Tuning the lattice parameter a of CaZrI2O2 (P4mm) by pressure

The target is a lattice parameter a of 3.7933 Å for CaZrI2O2 (P4mm), with a tolerance of 0.0010 Å. We vary the pressure and compute each setting with PBE+D3(BJ) in GPAW 26.7.0. Runs are possible only at 0, 0.5, 1 and 2 GPa, and the search therefore stays within this set.

We start at 0 GPa and obtain 3.7998 Å. The current value is too high. Since pressure usually shortens the lattice parameters, the search moves to 0.5 GPa, which gives 3.7928 Å. With this result inside the tolerance around the target of 3.7933 Å, the search concludes after two runs.